Looking among tin-doped crystals for one with a given substitution energy

The question is which of 12 tin-doped crystals has a substitution energy of 1.654 eV, within 0.100 eV. The substitution energy is calculated for one candidate at a time with PBEsol in the unnamed plane-wave code. Earlier calculations already give the change in volume per atom for every candidate, as listed here:

| candidate | crystal structure | defect | change in volume (%) |
|---|---|---|---|
| ZrP2S6 | P4_2/m | Sn-doped, cell of 36 atoms | 3.544 |
| GaTe | rock salt | Sn-doped, cell of 54 atoms | 0.967 |
| Nb2WSi3C6 | P3m1 | Sn-doped, cell of 48 atoms | 4.003 |
| AlGa5As3P3 | Cm | Sn-doped, cell of 36 atoms | 1.370 |
| NbAl3 | I4/mmm | Sn-doped, cell of 36 atoms | 1.280 |
| SrSiO3 | cubic perovskite | Sn-doped, cell of 40 atoms | 4.507 |
| InPd3 | I4/mmm | Sn-doped, cell of 32 atoms | 0.010 |
| Al3Sb2P | Imm2 | Sn-doped, cell of 30 atoms | 1.671 |
| Ga2SeS2 | I4_1md | Sn-doped, cell of 30 atoms | 1.804 |
| ZnS | zinc blende | Sn-doped, cell of 32 atoms | 3.552 |
| Ga3AlAs4 | Pm-3m | Sn-doped, cell of 32 atoms | 1.943 |
| Al5Mo | P6_322 | Sn-doped, cell of 36 atoms | 1.382 |

For tin-doped crystals, earlier results show that the substitution energy is mostly higher where the change in volume per atom is larger, so the search follows that trend. The search begins with Sn-doped NbAl3, for which the substitution energy is 1.183 eV. The value falls short, so the next choice is Sn-doped Ga2SeS2, whose change in volume per atom of 1.804 % is larger. Its result is 1.615 eV. That matches the target of 1.654 eV, and the search ends after two runs.